# Which of the films that contain phosphorus has the wanted surface energy

This section searches 12 films that contain phosphorus for one with a surface energy of 1.00 J/m². A deviation of 0.02 J/m² is allowed. Each candidate is calculated separately with PBEsol in VASP.

For each candidate, the mean nearest-neighbour distance is already known from earlier work. The table shows these values.

```
candidate	crystal structure	film	mean nearest-neighbour distance (Å)
AlB2PN2(100)	Imm2	5.3 Å	1.622
Al4SbAs2P(010)	Cm	10.2 Å	2.424
SnP3(10-11)	R-3m	16.3 Å	2.325
GaIn2P3(11-20)	P3m1	4.1 Å	2.389
BaLiGaP2(100)	I-4m2	7.9 Å	2.492
GaAlP2(100)	Pmn2_1	3.8 Å	2.290
Al6SbAs3P2(010)	Cm	18.1 Å	2.413
In3As2P(100)	I-4m2	4.3 Å	2.542
Al5As2P3(11-20)	R3m	5.9 Å	2.373
NbPO5(100)	P4/nmm	12.9 Å	1.606
Al2Ga3Sb4P(100)	Imm2	6.4 Å	2.567
Ga2AsP(100)	P-4m2	5.9 Å	2.380
```

Among films that contain phosphorus, a larger mean nearest-neighbour distance mostly goes with a lower surface energy. This is known from earlier results. It helps us choose the next candidate.

For the first run, I chose GaIn2P3(11-20). Its calculated surface energy is 0.56 J/m². Since the value is too low, the search moves to a smaller mean nearest-neighbour distance. The next candidate is AlB2PN2(100), with 1.622 Å. It gives 0.83 J/m². The last result is below the target. So I looked for a smaller mean nearest-neighbour distance. NbPO5(100) has a mean nearest-neighbour distance of 1.606 Å and gives 1.23 J/m². After three runs, no matching crystal was found. The search rule and the earlier results set the expected mean nearest-neighbour distance between 1.606 Å and 1.622 Å. However, no untried candidate has a mean nearest-neighbour distance in this interval. The nearest result belongs to AlB2PN2(100), with a value of 0.83 J/m².